Setting the biaxial strain in the plane normal to [111] for a given pressure of BP (zinc blende)

Sought is the biaxial strain in the plane normal to [111] at which BP (zinc blende) has a pressure of -2.41 GPa (within 0.20 GPa). Calculations with r2SCAN in the unnamed code are used for this. Runs can be performed at the following settings only: +0.42, +0.83, +1.25, +1.67 and +2.08 %.

The first run is made at +1.67 %, and -4.81 GPa is obtained.

It is known that stretching a crystal lowers the pressure in it. With the current value too low, the search was therefore moved to +0.83 %, which gave -2.48 GPa. This result is accepted, as it falls within the tolerance of the target. The search required two runs.